Data on Ru (hcp): pressure and the resulting lattice parameter c

This section records a search for the pressure that brings the lattice parameter c of Ru (hcp) to 4.2909 Å, with a tolerance of 0.0010 Å. All runs use SevenNet-0 in SevenNet 0.13.0. Calculations are available only at the following settings: 0, 2.5, 5, 7.5 and 10 GPa.

A first calculation at 0 GPa gives 4.2930 Å. The next run uses 2.5 GPa and gives 4.2878 Å. This choice follows from the value so far being too high, since pressure usually shortens the lattice parameters. The search ends without a suitable setting. The target of 4.2909 Å lies between the results for the adjacent settings 0 GPa and 2.5 GPa, yet both fall outside the tolerance. The closer of the two is 0 GPa, with 4.2930 Å. A straight line between them reaches the target at roughly 1.0 GPa.